This search runs through 12 films with (110) faces one at a time, calculating the ionisation energy with PBE0@PBE in GPAW 26.7.0, until one gives 7.44 eV within 0.20 eV. The geometries had been relaxed with PBE before the present calculations.

Earlier calculations give the band gap of each candidate:

```
candidate,crystal structure,film,band gap (eV)
Cd2As2O7(110),C2/m,5.6 Å,4.5
Na2LiGaAs2(110),Cmce,9.2 Å,2.0
AgGaS2(110),I-42d,10.2 Å,3.4
LiZnP(110),half-Heusler,10.2 Å,2.6
CdS(110),zinc blende,6.3 Å,3.3
Al2O3(110),C2/m,5.7 Å,6.4
CdTe(110),zinc blende,7.0 Å,2.8
SiGeO4(110),C222_1,15.2 Å,6.6
SrCO3(110),Pnma,11.2 Å,5.9
CaO(110),rock salt,13.7 Å,4.4
NaCl(110),rock salt,6.0 Å,6.1
HfSnS4(110),I4_1/a,6.6 Å,1.5
```

Earlier results for films with (110) faces show that those with a larger band gap mostly have a higher ionisation energy. This guides the choice of candidates.

The search starts with AgGaS2(110), which gives 7.18 eV. The value is too low. The candidate CaO(110) has a larger band gap, 4.4 eV, and its result is 5.30 eV. With CaO(110), the value moved away from the target instead of toward it. The band gap is only a rough guide. The search proceeds. Since the value is below the target, the search moves to a larger band gap. SiGeO4(110), at 6.6 eV, yields 10.04 eV. A straight line through the two latest results gives a band gap of about 5.4 eV. SrCO3(110) comes nearest with 5.9 eV, and its result is 7.40 eV. This matches 7.44 eV within the tolerance. The search ends here.